Using HSE06@PBE in GPAW 26.7.0, we search for the thickness of a film with (010) faces that gives YTlBr4 (Cmmm) an electron affinity of 2.91 eV, within a tolerance of 0.02 eV. The structures used here had already been relaxed with PBEsol. In this set of calculations, runs are possible at 5.2, 10.5, 15.7 and 20.9 Å and nowhere in between.

Starting at 15.7 Å, we obtain 2.98 eV.

This lies above the target. To see which way the value moves, we run at 5.2 Å as well and get 2.66 eV.

The runs at 5.2 Å and 15.7 Å fall on either side of the target. A run at 10.5 Å, in between, gives 2.91 eV.

That is within the tolerance, so the search ends here after three runs.

The following table gathers the runs discussed above and keeps the order in which they were run.

| thickness (Å) | electron affinity (eV) |
|---|---|
| 15.7 | 2.98 |
| 5.2 | 2.66 |
| 10.5 | 2.91 |